Which of these 10 crystals that contain arsenic has a maximum zone-centre phonon frequency without LO shift of 361 cm⁻¹, within 2 cm⁻¹? We find out by calculating maximum zone-centre phonon frequency without LO shift for one candidate after another with PBE+D3(BJ) in CP2K. The table below collects the volume per atom of the candidates, as found in earlier calculations.

| candidate | structure | volume per atom (Å³) |
|---|---|---|
| Al2SbAs | P-4m2 | 25.8 |
| Al4As3P | I-42m | 22.2 |
| In2AsP | Pmn2_1 | 27.3 |
| Al2InSbAs2 | Imm2 | 26.5 |
| Ga4As3P | P-43m | 22.4 |
| AlGa2As3 | P3m1 | 23.1 |
| CdSiAs2 | I-42d | 24.0 |
| AlSb2As3 | I-4m2 | 28.2 |
| LiAlPbAs2 | Pmmm | 25.2 |
| GaAlAs2 | P3m1 | 23.0 |

Looking at earlier results for crystals that contain arsenic, we see that a larger volume per atom usually comes with a lower maximum zone-centre phonon frequency without LO shift. That tells us where to look. We begin with AlGa2As3 and get a maximum zone-centre phonon frequency without LO shift of 370 cm⁻¹. The value being too high, the search turns to CdSiAs2, which has a larger volume per atom (24.0 Å³). Its calculated value is 386 cm⁻¹. So CdSiAs2 took us further from the target, even though volume per atom said otherwise. Volume per atom is only a rough guide, and the search continues. Since the result is above the target, we pick Al2SbAs with its larger volume per atom of 25.8 Å³. That gives 359 cm⁻¹. That's within the tolerance of the target, so we have found our crystal.